I want to find the biaxial strain in the (001) plane at which the mean nearest-neighbour distance of AlGa2InSb4 (Pm) reaches 2.652 Å, within 0.001 Å, using PET-OMAD-S calculations in UPET 0.3.1. I can only run the calculations at -1.6, -0.8, 0, +0.8 and +1.6 %.

First setting tried: 0 %. Result: 2.669 Å. The current value is too high, and stretching a crystal usually moves its atoms apart. That points me to −1.6 %, which came out at 2.652 Å. That matches 2.652 Å within tolerance. Done.